For Fe3C (Pnma), the aim is to locate the strain along [001] under uniaxial stress at which the uniaxial stress equals -2.06 GPa within 0.40 GPa. The runs below were done with PBE in GPAW. Calculations for this entry are available only at -2, -1, +1 and +2 %.

Starting at -2 %, the calculation gives -4.10 GPa.

So far the result is too low. It is known that more stretching needs more tensile stress, so -1 % is the natural next step, and it gives -2.09 GPa. This meets the target of -2.06 GPa within the tolerance, and the search is complete.